ZnCdSeS (P3m1): finding the biaxial strain in the (11-20) plane that gives the wanted density

We look for the biaxial strain in the (11-20) plane at which the density of ZnCdSeS (P3m1) reaches 4.83 g/cm³, within 0.01 g/cm³, and answer this with r2SCAN calculations in VASP 6.6.1. At present the workflow accepts just the settings -1.5, 0, +1.5 and +3 %.

At +1.5 %, the first calculation yields 4.91 g/cm³.

The result so far is too high. Since stretching a crystal usually lowers its density, the search moves to +3 %, which gives 4.83 g/cm³.

This is within the tolerance, so the search ends.